Here we have 10 crystals of four elements, and we want the one whose effective hole mass is 0.273 mₑ, within 0.060 mₑ. We'll compute effective hole mass candidate by candidate with r2SCAN in VASP.

Here is the band gap of each candidate, from earlier calculations:

| candidate | band gap (eV) |
|---|---|
| TaVBi2O8 (I-4m2) | 3.048 |
| CsScHf2O6 (Amm2) | 3.937 |
| Pb2CBr2O3 (P4/mbm) | 3.242 |
| Y2TaNbO8 (C2) | 4.135 |
| Ba2CaB2O6 (R-3m) | 4.994 |
| Al5InAs5P (Pm) | 1.506 |
| YSc2AlN4 (Cmme) | 0.784 |
| Zn3CdSeS3 (R3m) | 2.008 |
| LaLu2AlO6 (Pmn2_1) | 4.179 |
| AlGaIn3P5 (C222_1) | 1.616 |

Here's a helpful pattern: among crystals of four elements, the band gap and the effective hole mass tend to rise together. A larger band gap mostly means a larger effective hole mass.

We begin with Pb2CBr2O3 and get an effective hole mass of 0.869 mₑ. The value being too high, the search turns to Zn3CdSeS3, which has a smaller band gap (2.008 eV). Its calculated value is 0.409 mₑ. Fitting a straight line through the last two results, we'd want a band gap of roughly 1.643 eV. AlGaIn3P5 comes closest among the rest at 1.616 eV. It gives 0.242 mₑ. This one meets the target of 0.273 mₑ within the tolerance, which makes it the crystal we were after.